Band gap of CdF2 (fluorite) as a function of pressure

The question addressed here is which pressure gives CdF2 (fluorite) a band gap of 2.97 eV, with a tolerance of 0.01 eV. The answer is obtained from PBEsol calculations in Elk. Prior to these calculations, all structures were relaxed with r2SCAN. Runs can be carried out at 0, 1.5, 3 and 4.5 GPa only.

An initial calculation at 0 GPa yields 2.89 eV.

With the first run placed at the limit of the range and its value below the target, the choice of direction is fixed. The workflow proceeds to 3 GPa, for which the result is 2.97 eV.

This is sufficiently close to 2.97 eV, and the search concludes at this point.